# Searching crystals of space group Pm-3m for a chosen transverse speed of sound

This search runs through 12 crystals of space group Pm-3m, one r2SCAN calculation in the unnamed plane-wave code at a time, until a transverse speed of sound of 2.0 km/s, within 0.2 km/s, turns up. The table below shows the mean nearest-neighbour distance of every candidate, taken from earlier calculations.

| candidate | mean nearest-neighbour distance (Å) |
|---|---|
| HfTa3C4 | 2.250 |
| Hf4C3N | 2.306 |
| Ti3NbC4 | 2.186 |
| Ca3SiN | 2.590 |
| Yb4Se3S | 2.881 |
| Zr4CN3 | 2.308 |
| SnPb3S4 | 2.971 |
| K4ICl3 | 3.277 |
| Ca3VO4 | 2.335 |
| Ti3NbN4 | 2.142 |
| Yb4SeS3 | 2.815 |
| CdPb3Te4 | 3.213 |

For crystals of space group Pm-3m, earlier results link the two properties in opposite directions: where the mean nearest-neighbour distance is larger, the transverse speed of sound is mostly lower. That pattern steers the search.

We begin with Yb4Se3S, which gives 2.3 km/s. Too high. We turn to SnPb3S4, whose mean nearest-neighbour distance is larger at 2.971 Å, and obtain 2.1 km/s. That matches the target of 2.0 km/s, and the search ends after two runs.